Finding the share of Hf replaced by Ti that gives HfSe2 (P2_1/c) a chosen maximum zone-centre vibration frequency

At which share of Hf replaced by Ti does the maximum zone-centre vibration frequency of HfSe2 (P2_1/c) reach 254.7 cm⁻¹, within 2.0 cm⁻¹? Calculations with r2SCAN in the unnamed plane-wave code answer this. The choice is limited to 0, 25, 50, 75 and 100 %, since these are the only settings at which runs can be made.

A first run is made at 0 %. It gives 244.8 cm⁻¹. A result below the target from the first run, made at an extreme setting, leaves only one side of the range to explore. The search therefore moves to 25 %, where the value is 254.2 cm⁻¹. This meets the target of 254.7 cm⁻¹ within the tolerance, and no further runs are needed.